Our aim is a band gap of 3.75 eV for MgSe (NiAs type), within 0.05 eV, by choosing the share of Se replaced by S. We find the right setting through r2SCAN+D4 calculations done with the unnamed code. We are restricted here to a fixed set of settings, namely 0, 16.7, 66.7, 83.3 and 100 %.

At 83.3 %, the first calculation yields 3.89 eV. This is too high, and a single run does not tell us which way to go, so we make a second run at 16.7 %. It gives 3.26 eV. Fitting a straight line to the last two points, we expect the target at roughly 68 %. The closest available choice, 66.7 %, yields 3.75 eV. That lies close enough to the target of 3.75 eV, and the search is complete after three runs.

Let us collect the runs from this section in one table, keeping the order in which they were done.

```json
[
  {"share replaced (%)": 83.3, "band gap (eV)": 3.89},
  {"share replaced (%)": 16.7, "band gap (eV)": 3.26},
  {"share replaced (%)": 66.7, "band gap (eV)": 3.75}
]
```